**Share of Te replaced by S needed to reach a target longitudinal speed of sound in CdTe (zinc blende)**

The task is to find the share of Te replaced by S at which CdTe (zinc blende) has a longitudinal speed of sound of 3.7 km/s, to within 0.1 km/s. The calculations use PBE in GPAW. The runs were limited to 0, 25, 50, 75 and 100 %, and any answer has to be chosen from among these settings.

The first run, at 0 %, gives 3.1 km/s. Run one used an extreme setting and fell short of the target. With only one direction left to try, 25 % came next and gave 3.3 km/s. A linear estimate from the last two results puts the target near 75 %. We run the closest available setting, 75 %, and obtain 3.7 km/s. The value is within the tolerance, which completes the search after three runs.